Task: find the pressure at which the density of KLaTiO4 (P4/nmm) reaches 5.240 g/cm³, within 0.020 g/cm³. Calculations with PBEsol in VASP 6.6.1 answer this. The available settings are 0, 2.5, 5 and 7.5 GPa, and nothing in between can be run.

Run one: 0 GPa, giving 4.921 g/cm³. Current value: too low. It is known that pressure raises the density. Accordingly, 2.5 GPa comes next and gives 5.036 g/cm³. From the last two runs, a linear estimate gives roughly 6.9 GPa. 7.5 GPa is the nearest setting on offer, and it yields 5.230 g/cm³. That is within the tolerance of the target, so the search ends.

All runs described above are listed below in the order they were made.

| pressure (GPa) | density (g/cm³) |
|---|---|
| 0 | 4.921 |
| 2.5 | 5.036 |
| 7.5 | 5.230 |